**Finding the share of Ga replaced by Al that gives Ga2O3 (R-3c) a chosen lattice parameter a**

We want the share of Ga replaced by Al that brings the lattice parameter a of Ga2O3 (R-3c) to 4.939 Å, to within 0.010 Å. Calculations with r2SCAN in VASP are used to find it. Runs are limited to 0, 25, 50, 75 and 100 %, and no other setting can be chosen.

At 50 %, the first calculation gives 4.879 Å. The result lies below the target. A second run at 100 % is needed to find the direction, and it gives 4.756 Å. Drawing a straight line through the last two results, we expect the target near 26 %. We run the closest available setting, 25 %, and get 4.938 Å. This meets the target within the tolerance, and the search is complete after three runs.